The goal was to identify which of 11 crystals that contain cerium has a density of 7.05 g/cm³ to within 0.10 g/cm³. For this purpose, the density was calculated with PBEsol in VASP, one candidate after another. As a guide to the search, the table below lists the mean atomic mass of each candidate, which is already known.

```
candidate   structure  mean atomic mass (u)
CeCu2Si2       I4/mmm                    65
CeFeCoGe2       I-4m2                    80
CeZn2          P6/mmm                    90
Sr2CeWS6       P4/mmm                    69
CeB3C3            R3m                    30
LaCeFe2Ge2       P4mm                    89
Ba2CeCrS6      P4/mmm                    66
CeNiAs       P6_3/mmc                    91
CeMnSbO        P4/nmm                    83
CeSnO4           R-3m                    54
Ce4Se3O4         Amm2                    78
```

For crystals that contain cerium, a higher mean atomic mass has mostly been found alongside a higher density in earlier results, which informed the order in which candidates were examined.

1. We began with LaCeFe2Ge2, for which the calculation yields 7.77 g/cm³.
2. The value exceeds the target, and we therefore selected CeFeCoGe2, whose mean atomic mass of 80 u is lower. Its calculation gives 8.45 g/cm³.
3. Contrary to the rule of thumb, the result for CeFeCoGe2 moved away from the target, indicating that the mean atomic mass is not the sole factor, and the search continued with the remaining candidates. As the value lies above the target, the search continued with CeCu2Si2, which has a lower mean atomic mass of 65 u and gives 6.80 g/cm³.
4. A straight line through the last two results puts the target at a mean atomic mass of about 67 u. Of the candidates left, Ba2CeCrS6 comes nearest, with 66 u. It gives 4.39 g/cm³.
5. Unexpectedly in light of the rule of thumb, Ba2CeCrS6 brings the value further from the target, implying that more than the mean atomic mass is involved. We then continued the search. As the value lies below the target, the search continued with Ce4Se3O4, which has a higher mean atomic mass of 78 u and gives 7.09 g/cm³.

The search concludes with Ce4Se3O4, whose value of 7.09 g/cm³ lies within the tolerance, after five runs.